Search among 9 crystals of 5 elements for a band gap of 4.711 eV, within 0.200 eV. Method: PBEsol in VASP, one candidate per run. The crystal structures were relaxed beforehand with LDA. The mean atomic mass of each candidate is already known:

| candidate | mean atomic mass (u) |
|---|---|
| TaNbVWO8 (Pm) | 53.1 |
| BaSrTiSnO6 (F-43m) | 48.8 |
| Sr6MgCdIr2O12 (R32) | 56.3 |
| ZrHfIn4Si2O14 (Cm) | 45.9 |
| Sc4ZrHfSi2O14 (Cm) | 33.2 |
| Ge2Pb2Te3Se2S (Cm) | 113.2 |
| Ge2Pb2Te3SeS2 (Cm) | 108.6 |
| Y4ZrHfSi2O14 (Cm) | 41.2 |
| ScAlGaInO6 (R3) | 35.2 |

The choice relies on earlier results for crystals of 5 elements: where the mean atomic mass is higher, the band gap is mostly smaller.

The search begins with Ge2Pb2Te3Se2S, which gives 0.000 eV.

The value is too low. ZrHfIn4Si2O14, with a lower mean atomic mass of 45.9 u, comes next and gives 2.923 eV.

That is too low. Next comes a crystal with a lower mean atomic mass: ScAlGaInO6, at 35.2 u. It gives 3.320 eV.

Below target. Sc4ZrHfSi2O14, whose mean atomic mass is lower at 33.2 u, gives 4.691 eV.

This crystal is the one sought. Search complete.